The goal is a minimum direct gap of 1.559 eV, within 0.090 eV, and the candidates are 15 films that contain lanthanum. Calculations with PBE in Quantum ESPRESSO 7.5 are done for one candidate at a time. The following table gives the mean nearest-neighbour distance of the candidates, based on earlier calculations.

| candidate | crystal structure | film | mean nearest-neighbour distance (Å) |
|---|---|---|---|
| LaYCu2O4(11-20) | – | 8 Å, Y at the surface | 1.926 |
| La2AgIrSb2(11-20) | R3m | 9.5 Å | 2.761 |
| LaBiS3(11-20) | P3m1 | 4.6 Å | 2.686 |
| LaSO(110) | Cmce | 8.1 Å | 2.212 |
| LaTaN2F2(110) | Cmc2_1 | 7.5 Å | 2.003 |
| LaAlCu2O4(11-20) | – | 8 Å, Al at the surface | 1.928 |
| LaAsO3(001) | P2_1/m | 12.1 Å | 1.948 |
| LaGaO3(11-20) | R-3c | 5.6 Å | 2.022 |
| LaTaO4(010) | Cmc2_1 | 7.5 Å | 2.032 |
| LaVO4(100) | I4_1/amd | 11.3 Å | 1.843 |
| LaI3(0001) | P6_3/m | 9.2 Å | 3.226 |
| LaAlO3(100) | I4/mcm | 10.8 Å | 1.989 |
| La2SO2(11-20) | P-3m1 | 10.2 Å | 2.458 |
| LaAuO2(11-20) | R-3m | 5.8 Å | 2.088 |
| LaNbO4(001) | I4_1/a | 5.9 Å | 1.951 |

For films that contain lanthanum, earlier results indicate that the minimum direct gap is mostly smaller where the mean nearest-neighbour distance is larger. The choice of candidates follows this trend.

Starting with LaAuO2(11-20), the calculated minimum direct gap is 2.021 eV. Since the value is too high, the next choice is LaSO(110), with a larger mean nearest-neighbour distance of 2.212 Å. The result is 2.040 eV. Against expectation, LaSO(110) lies further from the target. The mean nearest-neighbour distance alone does not decide the outcome, so the search goes on. Since the value is too high, the next choice is La2SO2(11-20), with a larger mean nearest-neighbour distance of 2.458 Å. The result is 2.555 eV. For La2SO2(11-20), the value moved away from the target rather than toward it. The mean nearest-neighbour distance is therefore not all that counts, and the search goes on. Since the value is too high, the next choice is La2AgIrSb2(11-20), with a larger mean nearest-neighbour distance of 2.761 Å. The result is 0.334 eV. From the last two results, a straight line reaches the target at a mean nearest-neighbour distance of roughly 2.594 Å. The remaining candidate closest to this is LaBiS3(11-20), at 2.686 Å, and it gives 1.563 eV. With this result, the search for a crystal near 1.559 eV is complete.